# Screening crystals of four elements for a target transverse speed of sound

Among 11 crystals of four elements, a crystal is sought whose transverse speed of sound equals 2.74 km/s to within 0.07 km/s. Candidates are calculated one after the other with PET-OMAD-S in UPET.

Values of the volume per atom, known from earlier calculations, are tabulated below for all candidates.

```
candidate             volume per atom (Å³)
Al8Bi2SbAs5 (I-42m)                   25.6
TaW2CN2 (Amm2)                        10.4
Al2Ga4As3P3 (C2)                      21.4
TaNbMoP3 (P-6)                        15.0
Al6Sb3AsP2 (Cm)                       24.9
Zn3CdSe2S2 (P3m1)                     22.1
KTeCN (Pbcm)                          25.2
In3CuSb2Se2 (P-4m2)                   29.0
InBAsP (Pmm2)                         18.6
Ga3InAs2P2 (Pm)                       22.7
Ge2Sn2TeSe3 (P4/mmm)                  25.2
```

For crystals of four elements, earlier results indicate that the transverse speed of sound is mostly lower where the volume per atom is larger. The choice of the next candidate follows this.

The search begins with KTeCN, which gives 1.43 km/s. With the value too low, TaNbMoP3 is chosen next for its smaller volume per atom of 15.0 Å³. Its result is 3.60 km/s. A straight line through the last two results puts the target at a volume per atom of about 19.0 Å³. InBAsP comes nearest among those left, at 18.6 Å³. It gives 2.78 km/s. This crystal is therefore the one sought, and the search ends.